Which pressure gives AlCuO2 (R-3m) the right Grüneisen parameter

The question here is at which pressure the Grüneisen parameter of AlCuO2 (R-3m) reaches 1.155, within 0.005. We'll answer it with PET-OMAD-S calculations in UPET. Keep in mind that the choices are 0, 2, 4, 6 and 8 GPa. We can't do a run at any other setting.

We start at 4 GPa and get 1.131. We're under the target. To see which way things go, we try 8 GPa, and that gives 1.072. From a straight line through the last two runs, the target should be around 2.4 GPa. We run at 2 GPa, the nearest available setting, and get 1.157. This result meets the target within the tolerance, and with three runs made, we're finished.